The aim is to find the biaxial strain in the (0001) plane at which InAgO2 (R-3m) attains an elastic constant C11 of 164.56 GPa (tolerance 0.60 GPa). Calculations with PBEsol in Quantum ESPRESSO are used to answer this. Results can be obtained at -0.5, 0, +0.5 and +1 %. Intermediate or additional settings are not available.

The first run, at 0 %, gives 172.82 GPa. This is too high. As a single run does not show which direction to take, a second run is made at -0.5 %. It gives 176.88 GPa. From the last two runs, a linear estimate puts the target at approximately +1.02 %. The nearest setting that can be used is +1 %, which gives 164.38 GPa. The target is thereby reached within the tolerance, which ends the search after a total of three runs.